Question: at which pressure does the mean nearest-neighbour distance of Cs2TeI6 (Fm-3m) come to 3.2112 Å, within 0.0040 Å? I answer it with MACE-MPA-0 calculations in MACE 0.3.16. I have no settings other than 0, 0.5, 1, 1.5 and 2 GPa to work with.

I begin with 0 GPa and get 3.2750 Å.

The value so far is too high. Since pressure usually brings the atoms closer together, I moved to 1 GPa, which gave 3.2267 Å.

A straight line through the last two runs reaches the target at about 1.32 GPa. The nearest setting available is 1.5 GPa, which gives 3.2091 Å.

This result is within the tolerance, so no further runs are needed.